Among 10 crystals that contain ruthenium, one with a shear modulus of 55.0 GPa (tolerance 2.0 GPa) is wanted. Candidates are calculated singly with SevenNet-l3i5 in SevenNet.

The table lists the volume per atom of each candidate, taken from earlier calculations.

```
candidate      structure  volume per atom (Å³)
AgIrRu2             C2/m                14.936
Ni2Cu2Ru            C2/m                11.743
TiCo3Ru3Mo            Pm                13.019
CoRuSi2             P2_1                12.157
Al3Cu3Ru2          P-6m2                14.684
Al4Co2NiCuRu4       C2/m                12.721
Al2Cu3Ru3           R-3m                13.580
MnRu5Sn6            C2/m                19.771
PtRu3SiGe3            Pm                15.100
Al8Cu2PtRu            C2                15.481
```

For crystals that contain ruthenium, earlier results link a larger volume per atom to a lower shear modulus in most cases. This trend guides which candidate is tried next.

First, Al2Cu3Ru3 is calculated, giving a shear modulus of 27.8 GPa. Below the target, so the search turns to a smaller volume per atom. Ni2Cu2Ru, at 11.743 Å³, yields 55.7 GPa. The search therefore ends here, with this crystal as the one sought.